**Finding the share of Ni replaced by Co that gives Ni4Si3Ge (Pm) a set lattice parameter a**

We want the share of Ni replaced by Co at which the lattice parameter a of Ni4Si3Ge (Pm) reaches 5.144 Å, within 0.005 Å. LDA calculations in CP2K answer this. We restrict the search to the settings we can compute, which are 0, 25, 50, 75 and 100 %.

We start at 100 %. The result is 5.238 Å.

The first run used a setting at one end of the range and gave a value that is too high. Only settings on one side remain. The next run therefore uses 75 %, which gives 5.158 Å.

The direction is right, the step too short. At 25 % the result is 5.122 Å.

The linear estimate from the last two runs is about 56 %. The nearest setting we can use is 50 %. The result is 5.146 Å.

This meets the target of 5.144 Å. The search ends.